Target: a volume per atom of 29.41 Å³ for AlGa2InSb4 (Pmm2), within 0.03 Å³. The biaxial strain in the (001) plane is varied in PET-OMAD-S runs with UPET. We can run at -2.4, -1.6, -0.8 and 0 % only.

A first run at 0 % yields 30.12 Å³. Stretching a crystal usually gives it more volume. With the current value too high, the next setting is -0.8 %, which yields 29.89 Å³. A straight line through the two latest runs hits the target at about -2.47 %. At -2.4 %, the nearest available setting, the result is 29.42 Å³. The result is within tolerance, which ends the search after three runs.

For reference, here are all runs described above, in the order they were made:

```
strain (%)	volume per atom (Å³)
0	30.12
-0.8	29.89
-2.4	29.42
```